We searched 10 sheets that contain molybdenum for an ionisation energy of 5.24 eV within 0.03 eV, calculating one candidate at a time with r2SCAN in GPAW.

Below are the mean nearest-neighbour distances of the candidates, as found in earlier calculations.

```
candidate,mean nearest-neighbour distance (Å)
Mo2SeS3,2.42
WMoSeS3,2.42
Mo2TeSe2S,2.50
Nb2WMoSe8,2.55
WMoTe4,2.72
MoSe2,2.53
WMoSe2S2,2.44
Mo2TeSe3,2.56
MoO3,1.75
HfMoSnS6,2.47
```

For sheets that contain molybdenum, earlier results mostly pair a larger mean nearest-neighbour distance with a lower ionisation energy, and this guides the search. We start with Mo2SeS3, which gives 5.97 eV. Since the value is too high, we pick Mo2TeSe3 with its larger mean nearest-neighbour distance (2.56 Å) and obtain 5.38 eV. Above the target, hence WMoTe4 next, whose mean nearest-neighbour distance of 2.72 Å is larger. Result: 4.97 eV. No untried candidate has a mean nearest-neighbour distance between 2.56 Å and 2.72 Å, the range indicated by the results and the search rule. The search therefore ends after three runs without a match, with Mo2TeSe3 closest at 5.38 eV.